Which of the crystals of space group P3m1 has the longitudinal speed of sound I want?

The aim is a crystal with a longitudinal speed of sound of 4.248 km/s, within 0.080 km/s, chosen from 13 crystals of space group P3m1. Candidates are calculated one by one with r2SCAN in the unnamed code.

Earlier calculations give me the mean nearest-neighbour distance for each candidate, as follows.

| candidate | mean nearest-neighbour distance (Å) |
|---|---|
| Al2CuAu | 2.61 |
| Zn4TeSe3 | 2.48 |
| In3AsP2 | 2.57 |
| ZnCdO2 | 2.02 |
| TaNbC | 2.19 |
| Mg3TeSeS | 2.57 |
| Ga5InAs6 | 2.47 |
| Ag2RhIr | 2.70 |
| Al2GaSbAs2 | 2.49 |
| TiCuAg | 2.69 |
| TiTaMo | 2.73 |
| AlNiRh | 2.47 |
| Si5Sn | 2.39 |

Earlier results tell me that, for crystals of space group P3m1, the longitudinal speed of sound mostly goes down when the mean nearest-neighbour distance goes up. This guides which candidate I try next. For TaNbC, the first candidate, I find 6.143 km/s. Since the value lies above the target, I choose a crystal with a larger mean nearest-neighbour distance. This is Al2CuAu (2.61 Å), which gives 4.279 km/s. That meets the target 4.248 km/s within the tolerance, so the search ends with this crystal.